This section follows a search through 8 crystals of space group Fmm2 for a product of resistivity and mean free path of 15.284 ×10⁻¹⁶ Ω m², with a tolerance of 0.070 ×10⁻¹⁶ Ω m², where each candidate was calculated in turn with r2SCAN in the unnamed code. For each candidate, the volume per atom is already known from previous calculations and is shown below.

| candidate | volume per atom (Å³) |
|---|---|
| Zr3WSi2 | 17.754 |
| TiTa3Si2 | 15.834 |
| Ta3WSi2 | 15.599 |
| HfTa3Si2 | 16.529 |
| V3MoSi2 | 13.461 |
| Ta3MoSi2 | 15.632 |
| Ti3MoSi2 | 15.041 |
| ZrTa3Si2 | 16.715 |

Since earlier results for crystals of space group Fmm2 mostly pair a larger volume per atom with a larger product of resistivity and mean free path, candidates were chosen with this in mind.

1. The first candidate is Ti3MoSi2, whose product of resistivity and mean free path comes out as 13.455 ×10⁻¹⁶ Ω m².
2. Since the result lies below the target, the next candidate has a larger volume per atom. It is HfTa3Si2, at 16.529 Å³, and it gives 14.760 ×10⁻¹⁶ Ω m².
3. From a straight line through the last two results, the target should lie at a volume per atom of about 17.126 Å³. Among the remaining crystals, ZrTa3Si2, at 16.715 Å³, is closest and gives 14.590 ×10⁻¹⁶ Ω m².
4. The value for ZrTa3Si2 runs counter to the rule of thumb and moves away from the target, so the volume per atom alone does not settle the matter, and the search continues. To raise the value, the search moves to a larger volume per atom and takes Zr3WSi2 (17.754 Å³), which gives 15.321 ×10⁻¹⁶ Ω m².

This is the crystal the search was looking for, so no further candidates were examined.